# Finding the pressure that gives ZnPt (P4/mmm) its wanted Fermi velocity

The task: find the pressure that gives ZnPt (P4/mmm) a Fermi velocity of 12.110 ×10⁵ m/s, within 0.010 ×10⁵ m/s. We use r2SCAN in GPAW. The available runs use 0, 2.5, 5 and 7.5 GPa, and nothing lies in between.

The search begins at 2.5 GPa, which gives 11.937 ×10⁵ m/s. Too low, and with only one run we cannot yet choose a direction. At 5 GPa, the second run yields 12.023 ×10⁵ m/s. The last two runs, joined by a straight line, point to about 7.5 GPa. At 7.5 GPa, the nearest available setting, we find 12.104 ×10⁵ m/s. That is close enough to the target of 12.110 ×10⁵ m/s, and the search ends here.